At what thickness of a film with (111) faces does the band gap of Cs2GeCl6 (Fm-3m) come to 2.851 eV, within 0.020 eV? Calculations with LAK in VASP will settle this. The structures used here were not relaxed with the same method. They had been relaxed earlier with LDA. It is worth stating the constraint explicitly: the only settings available for runs are 5.7, 11.4, 17.1 and 22.8 Å.

At 22.8 Å, the starting point, the result is 2.807 eV.

The first run used a setting at one end of the available range, and its value came out too low. Only settings on one side remain, so the next run uses 11.4 Å. It gives 2.952 eV.

The target is enclosed by the runs at 11.4 Å and 22.8 Å. A run at 17.1 Å, between the two, gives 2.857 eV.

This is within the tolerance, and the search is complete after three runs.